## A survey of crystals that contain titanium in search of a wanted density

Which of 13 crystals that contain titanium has a density of 10.703 g/cm³, within 0.500 g/cm³? We answer this by calculating candidates one by one with EAM in LAMMPS.

The candidates and their known mean atomic mass are these:

```
candidate   structure  mean atomic mass (u)
TiCu4W          F-43m                    81
TiW3           P4/mmm                   150
TiTaW6           Pmmm                   166
TiAgPt2        P4/mmm                   136
TiAl5            C2/m                    30
TiW3             Ama2                   150
Ti2TaCu3         P3m1                    78
TiTa             R-3m                   114
Ti2W           I4/mmm                    93
MgTi3      Cu3Au type                    42
Ti5Al           P-62m                    44
TiAg2Au        P4/mmm                   115
Ti3Ag5           Amm2                    85
```

Since earlier results for crystals that contain titanium show that a higher mean atomic mass mostly goes with a higher density, this trend serves as a guide in the search.

A first calculation for TiAl5 yields a density of 2.979 g/cm³. Being below the target, this points to a higher mean atomic mass, so we try TiTa at 114 u. It yields 10.709 g/cm³. This is the crystal that was sought, so the search ends here.